I look for the biaxial strain in the (001) plane that gives BaSn2PbO6 (Amm2) a strain normal to the plane of 0.43 %, within 0.09 %. Method: PBEsol, run in GPAW. I have no settings other than -1, -0.5, +0.5 and +1 % to work with.

The first run, at +1 %, gives −0.76 %.

So far the result is too low. I know that a crystal that is stretched in a plane usually gets thinner across it. That points to −0.5 %, and there I got 0.44 %.

That meets the target of 0.43 %, and I end the search.

Interpolating between runs, I expect exactly 0.43 % at about −0.487 %.